## Finding the right strain along [001] under uniaxial stress for a chosen volume per atom in WMo (Cmmm)

The goal is a volume per atom of 15.592 Å³ for WMo (Cmmm), give or take 0.010 Å³. The question is what strain along [001] under uniaxial stress gets there. We use AM05 calculations in SIESTA to find out. Runs were possible at a fixed set of settings only. These were -1.6, -0.8, 0, +0.8 and +1.6 %.

At -1.6 %, the calculation gives 15.445 Å³. The search tries -0.8 % next and gets 15.494 Å³. The reason for this choice is simple. The value was too low, and stretching a crystal usually gives it more volume. A linear estimate puts the target at roughly +0.80 %. We try +0.8 %, the nearest setting, and get 15.589 Å³. The target is reached, and the search ends after three runs.

Below is a list of every run, from first to last.

```
strain (%)  volume per atom (Å³)
-1.6                      15.445
-0.8                      15.494
0.8                       15.589
```